This section looks for the share of Ga replaced by Si at which the lattice parameter a of GaP (zinc blende) comes to 5.470 Å (to within 0.002 Å). The calculations use PBE+D3 in VASP 6.6.1. Calculations can be run only at the following settings: 0, 6.25, 12.5 and 25 %.

The search starts at 25 %. The result there is 5.432 Å. With the first run already at an end of the range and its value too low, there was just one direction left to go. Moving that way to 12.5 % gave 5.452 Å. Drawing a straight line through the last two results, we expect the target at about 1.2 %. The nearest setting we can use is 0 %. It gives 5.471 Å. The value lies inside the tolerance, so the search finishes with three runs.